Search over pressure for a target lattice parameter c in NbAlO4 (P-4m2)

Using VASP 6.6.1 with optB88-vdW, we locate the pressure at which NbAlO4 (P-4m2) reaches a lattice parameter c of 5.1576 Å to within 0.0050 Å. The available settings are limited to 0, 2, 4, 6 and 8 GPa.

At 0 GPa, the first calculation yields 5.1859 Å. The current value is too high. Since pressure usually shortens the lattice parameters, the next run uses 2 GPa and gives 5.1552 Å. The search therefore ends after two runs, since the result falls within the tolerance.